I wanted to find, among 13 point defects in crystals that contain tantalum, one with a defect formation energy of 2.3 eV give or take 0.2 eV. Each candidate was calculated in turn with PET-OMat-S in UPET 0.3.1. For each candidate, the maximum shift of a host atom is known from earlier calculations and is shown below.

| candidate | crystal structure | defect | max. shift of a host atom (Å) |
|---|---|---|---|
| TaBe12 | I4/mmm | Ta-on-Be antisite (14-fold site), cell of 26 atoms | 0.706 |
| TaSiC2 | P6_3mc | Ta vacancy, cell of 31 atoms | 0.209 |
| TaNb3AsP3 | Pmm2 | Ta-on-Nb antisite (next to 2 As and 4 P), cell of 32 atoms | 0.009 |
| TaNb2N3 | P-62m | Nb-on-Ta antisite, cell of 36 atoms | 0.017 |
| TiTaSi4 | F222 | Ti-on-Ta antisite, cell of 36 atoms | 0.046 |
| Ba2LaTaCu2O8 | P4/mmm | Ba vacancy, cell of 27 atoms | 0.200 |
| Zr2Ta5C7 | C2/m | Zr-on-Ta antisite (site 3 of 3), cell of 28 atoms | 0.049 |
| TaMoN2 | P-3m1 | C interstitial, cell of 33 atoms | 0.620 |
| Ta6NbCu2Ru5 | Pm | Cu-on-Ru antisite (site 5 of 5), cell of 28 atoms | 0.048 |
| TiTaCN | R3m | N-on-C antisite, cell of 28 atoms | 0.049 |
| Ta6SnPb | Pm-3 | Ta-on-Sn antisite, cell of 32 atoms | 0.048 |
| TaNbVN3 | P3m1 | V-on-Ta antisite, cell of 24 atoms | 0.037 |
| TaCo6Mo | P4/mmm | Co vacancy (next to 8 Co and 4 Mo), cell of 31 atoms | 0.057 |

In earlier results for point defects in crystals that contain tantalum, the ones with a larger maximum shift of a host atom mostly had a higher defect formation energy, which is what I used here.

The first candidate is the Ta-on-Be antisite in TaBe12, and its defect formation energy comes out as 3.8 eV. This is too high, so a crystal with a smaller maximum shift of a host atom is next: the C interstitial in TaMoN2, with 0.620 Å. It gives 3.9 eV. That result for the C interstitial in TaMoN2 goes against the trend, so the maximum shift of a host atom alone doesn't decide it. I continued from this point. With the value too high, the next candidate is the Ta vacancy in TaSiC2, with a smaller maximum shift of a host atom (0.209 Å). It yields 3.2 eV. Since the value is too high, the next choice is the Co vacancy in TaCo6Mo, whose maximum shift of a host atom is smaller at 0.057 Å. The result is 2.2 eV. So this is the crystal I was looking for.